Here the search is over 14 crystals of two elements for a longitudinal speed of sound of 5.4 km/s, allowing 0.2 km/s. The calculations are done one at a time with r2SCAN in the unnamed plane-wave code. Each candidate's mean atomic mass is known beforehand and shown below.

| candidate | mean atomic mass (u) |
|---|---|
| SiC4 (R-3m) | 15 |
| InP (rock salt) | 73 |
| Sn4S5 (I4/m) | 71 |
| NiCu (P4/mmm) | 61 |
| LiPt8 (I4/mmm) | 174 |
| LiAl3 (Cu3Au type) | 22 |
| NbO2 (I4_1/amd) | 42 |
| AuPt (R-3m) | 196 |
| BaS (rock salt) | 85 |
| Lu2O3 (P-4m2) | 80 |
| LaRh2 (cubic Laves) | 115 |
| Ge3Sn5 (P-43m) | 101 |
| NbAs (NiAs type) | 84 |
| BaB6 (Pm-3m) | 29 |

For crystals of two elements, earlier results show that those with a higher mean atomic mass mostly have a lower longitudinal speed of sound. That helps decide which candidate to try next.

Starting with Ge3Sn5, the calculated longitudinal speed of sound is 4.1 km/s.

That falls short, so the next candidate is InP, with a lower mean atomic mass of 73 u. Its result is 4.9 km/s.

A straight line through the last two results puts the target at a mean atomic mass of about 56 u. Of the remaining candidates, NiCu is closest, at 61 u, and it gives 5.6 km/s.

This crystal matches the target within tolerance, which ends the search.